The question is at which pressure the lattice parameter c of Al2Ga (I4/mmm) comes to 11.6064 Å, within 0.0200 Å. It is settled by PET-OMAD-S calculations run in UPET. We can run at 0, 2.5, 5 and 7.5 GPa, nothing in between.

The first run, at 5 GPa, gives 11.7017 Å. Current result too high, and pressure usually shortens the lattice parameters, so the search moves to 7.5 GPa. Result: 11.5948 Å. Close enough to 11.6064 Å, and the search stops here.